The question was which of 12 crystals of four elements would give a minimum direct gap of 0.48 eV, with a tolerance of 0.10 eV. Candidates were calculated one after the other with PBE+D3(BJ) in VASP. All structures used here had first been relaxed with PBEsol. The following table lists the mean atomic mass, already known for each candidate.

| candidate | mean atomic mass (u) |
|---|---|
| Be2Cd3TeS4 (I-4m2) | 61.11 |
| KLaSn2O6 (P4/mmm) | 51.14 |
| KAgH2O2 (Pm) | 30.16 |
| Cu2ZnSnS4 (I-4) | 54.93 |
| LaAl2BiO6 (P4/nbm) | 49.78 |
| LaLuAl2O6 (P4/nbm) | 46.38 |
| BaSn2PbO6 (Amm2) | 67.79 |
| AlGaIn2As4 (Cm) | 78.25 |
| Cd3HgSe2S2 (Pmm2) | 94.99 |
| Al2Ga3InAs6 (P31m) | 68.96 |
| ZnCdSiO4 (Imma) | 38.55 |
| Al3GaInAs5 (Imm2) | 64.01 |

Previous results for crystals of four elements pointed to a smaller minimum direct gap in those with a higher mean atomic mass, and this served as the guide for the search.

1. We started with Al3GaInAs5, which gave 0.97 eV.
2. Since the value was too high, the next candidate had a higher mean atomic mass. This was Al2Ga3InAs6, with a mean atomic mass of 68.96 u, and it gave 0.48 eV.

This was the crystal we had been looking for, and the search ended there.